### Tuning the mean nearest-neighbour distance of B4PN3 (Cm) by biaxial strain in the (001) plane

The aim is the biaxial strain in the (001) plane that brings the mean nearest-neighbour distance of B4PN3 (Cm) to 1.6375 Å within 0.0010 Å. The calculations use r2SCAN in VASP 6.6.1. Calculations are available only at -1.5, -0.75, 0, +0.75 and +1.5 %.

We begin at 0 %, which gives 1.6300 Å.
The value so far is too low. Since stretching a crystal usually moves its atoms apart, the next run used +0.75 %, which gave 1.6376 Å.
This result lies within the tolerance, which ends the search after two runs.
Interpolation between the runs places the exact value of 1.6375 Å at about +0.740 %.